The task was to find which of 10 crystals of space group P3m1 had a maximum zone-centre phonon frequency without LO shift of 319.26 cm⁻¹, within 20.00 cm⁻¹. The maximum zone-centre phonon frequency without LO shift was calculated with r2SCAN in the unnamed code for one candidate at a time.

Before the search, the mean atomic mass of every candidate was already known. The values are listed here.

```json
[
  {"candidate": "Al3NiCu", "mean atomic mass (u)": 40.6},
  {"candidate": "Al3Ga2InP6", "mean atomic mass (u)": 43.4},
  {"candidate": "Zn5HgSe2S4", "mean atomic mass (u)": 67.8},
  {"candidate": "AuBS2", "mean atomic mass (u)": 68.0},
  {"candidate": "NbWSiC", "mean atomic mass (u)": 79.2},
  {"candidate": "AlGaIn4As6", "mean atomic mass (u)": 83.8},
  {"candidate": "NbMoSi", "mean atomic mass (u)": 72.3},
  {"candidate": "Cu2AuSn", "mean atomic mass (u)": 110.7},
  {"candidate": "ZnHgSeS", "mean atomic mass (u)": 94.3},
  {"candidate": "MgGePN", "mean atomic mass (u)": 35.5}
]
```

Among crystals of space group P3m1, earlier results indicated that the maximum zone-centre phonon frequency without LO shift was mostly lower where the mean atomic mass was higher. The search was guided by this.

1. The calculation for the first candidate, AlGaIn4As6, gave 359.27 cm⁻¹.
2. With the result too high, we chose ZnHgSeS, whose mean atomic mass of 94.3 u was higher. Its calculation gave 313.74 cm⁻¹.

With 313.74 cm⁻¹, ZnHgSeS met the target, and the search ended after two runs.